The aim is to find, among 9 crystals of space group Cmc2_1, a crystal whose band gap comes to 0.86 eV within 0.08 eV. The band gap of one candidate at a time is calculated with rSCAN in GPAW. The crystal structures used here had already been relaxed with r2SCAN before these calculations were run.

The table below gives the mean atomic mass of each candidate, which was already known before the search began.

```
candidate  mean atomic mass (u)
Na2GeS3                   35.80
Ag2GeS3                   64.09
ScTaO4                    48.32
Zn2CdS3                   56.56
RbKS3                     44.15
Zn2CdTe3                 104.33
RbKTe3                   101.47
Zn2CdSe3                  80.01
RbKSe3                    72.30
```

Earlier results for crystals of space group Cmc2_1 show that those with a higher mean atomic mass mostly have a smaller band gap, and this guided the choice of candidates. The first candidate is Zn2CdSe3, which gives 1.53 eV. Being above the target, this calls for a higher mean atomic mass. The next candidate is therefore RbKTe3, whose mean atomic mass of 101.47 u leads to 0.79 eV. With this the search ended, since this crystal meets the target of 0.86 eV, after two runs in total.